**Picking out one of the crystals of three elements by its maximum zone-centre phonon frequency without LO shift**

We are looking for a crystal among 12 crystals of three elements whose maximum zone-centre phonon frequency without LO shift is 174 cm⁻¹ to within 20 cm⁻¹. The maximum zone-centre phonon frequency without LO shift is calculated for one candidate after another, using PET-OMAD-S in UPET. The following table gives, for each candidate, the volume per atom found in earlier calculations.

```
candidate,structure,volume per atom (Å³)
CuSbS2,R-3m,18.0
ZnGa2Te4,I-4,29.5
Zn5Te2Se3,R3m,24.6
Ga5SbAs6,Pmm2,24.3
LiIn2Rh,Heusler,16.6
Cd3Pd3P2,Pm,17.3
Sc2GaN3,I4/mmm,10.7
LaScSi,I4/mmm,24.3
V6SbN2,P312,13.0
RbMgBi,P4/nmm,35.0
SrHfO3,cubic perovskite,13.7
PtSnTe4,P2/m,27.3
```

Our choice was guided by earlier results for crystals of three elements, which show that those with a larger volume per atom mostly have a lower maximum zone-centre phonon frequency without LO shift.

First we calculate Ga5SbAs6, which gives 265 cm⁻¹. This is too high, so we next take a crystal with a larger volume per atom: PtSnTe4, whose volume per atom is 27.3 Å³. It gives 177 cm⁻¹. So this is the crystal that was sought, and the search ends at this point.